Searching among crystals that contain zirconium for a given band gap

Our task is to find, among 11 crystals that contain zirconium, a crystal whose band gap equals 2.1 eV within 0.1 eV. Calculations with PBEsol in VASP 6.6.1 are carried out for one candidate at a time. Earlier calculations provide the formation energy for every candidate. These values are collected below.

\begin{tabular}{lrr}
\hline
candidate & structure & formation energy (eV/atom) \\
\hline
CaMg14Zr & P-6m2 & 0.033 \\
ZrZnN2 & Ima2 & -0.579 \\
ZrNb3C2N2 & P3m1 & -1.069 \\
Zr4Al2CN & P-31m & -0.986 \\
Zr5HfN8 & R-3m & -1.685 \\
ZrTi2O6 & C2 & -3.092 \\
ZrH4 & Cmcm & -0.204 \\
ZrHfGe2O8 & P-4m2 & -2.584 \\
Zr2Hf3Ti2Si5 & C2 & -0.480 \\
ZrSiGe2O8 & Cmmm & -2.373 \\
Zr2HfN3 & Cmmm & -1.971 \\
\hline
\end{tabular}

Since earlier results for crystals that contain zirconium show that a higher formation energy mostly accompanies a smaller band gap, we let the formation energy guide the choice.

1. The first calculation, for Zr4Al2CN, yields a band gap of 0.0 eV.
2. As the result is too low, we proceed to ZrSiGe2O8, whose formation energy of -2.373 eV/atom is lower. The calculation gives 2.1 eV.

This crystal is therefore the one sought, and the search ends here.